The task is to find the pressure at which Ni3Pd (Fm-3m) has a maximum zone-centre phonon frequency without LO shift of 281 cm⁻¹, to within 1 cm⁻¹. The calculations use MEAM in LAMMPS 22 Jul 2025. Only 0, 2, 4 and 8 GPa can be chosen as settings for a run.

We begin with 8 GPa, which gives 294 cm⁻¹. The first run used a setting at one end of the range, and its value came out too high. That leaves only settings on one side, so the next run uses 4 GPa, which gives 285 cm⁻¹. Fitting a straight line through the last two results gives about 2.2 GPa. The next run is at 2 GPa, as close as we can get, and it gives 281 cm⁻¹. That is within the tolerance, and the search ends here.